At which pressure does the density of NbRu3 (Cu3Au type) come to 11.633 g/cm³? We accept results within 0.020 g/cm³. The calculations use PBEsol in VASP. The runs are limited to 0, 2.5, 5, 7.5 and 10 GPa.

At 0 GPa, the first run gives 11.526 g/cm³. The value so far is too low. We know that pressure raises the density. So the next run used 2.5 GPa. It gave 11.622 g/cm³. That is close enough to the target of 11.633 g/cm³. The search stops here.